Calculations with MACE-MPA-0 in MACE 0.3.16 were run to find the pressure that brought the mean nearest-neighbour distance of MgCdNF (P3m1) to 2.045 Å within 0.002 Å. The available runs covered 0, 1.5, 3 and 6 GPa, and nothing in between or beyond.

A first calculation at 0 GPa returned 2.055 Å. The last result was too high. The next setting, 3 GPa, was chosen on the side indicated by the fact that pressure usually brings the atoms closer together. It gave 2.035 Å. By linear estimate from the two latest runs, the target lay near 1.5 GPa. The next run used 1.5 GPa and gave 2.045 Å. The search ended at 1.5 GPa, where 2.045 Å met the target. It required three runs in all.